Question: which of the 10 crystals of space group R-3m that contain molybdenum has a formation energy of 0.2698 eV/atom, within 0.0600 eV/atom? I calculate the formation energy with PBEsol in VASP 6.6.1, one candidate at a time. The mean atomic mass is already known for every candidate:

```
candidate	mean atomic mass (u)
Hf2Mo3C5	70.5
CrMoN2	44.0
ZrMoN2	53.8
CuMo	79.7
In2FeCu4Mo	79.5
IrMo	144.1
LiMoO2	33.7
ZrMoSi2	60.8
VMo2B6	34.2
MoB2	39.2
```

My choice follows earlier results for crystals of space group R-3m that contain molybdenum, in which a higher mean atomic mass mostly came with a higher formation energy.

1. The first crystal I calculate is ZrMoSi2, with a formation energy of −0.2966 eV/atom.
2. Below target, so I go to CuMo, with a higher mean atomic mass of 79.7 u, and get 0.3426 eV/atom.
3. The linear estimate from the last two results is a mean atomic mass of roughly 77.5 u. The closest remaining candidate is In2FeCu4Mo, at 79.5 u. Result: 0.2752 eV/atom.

This is the crystal sought. Search finished after three runs.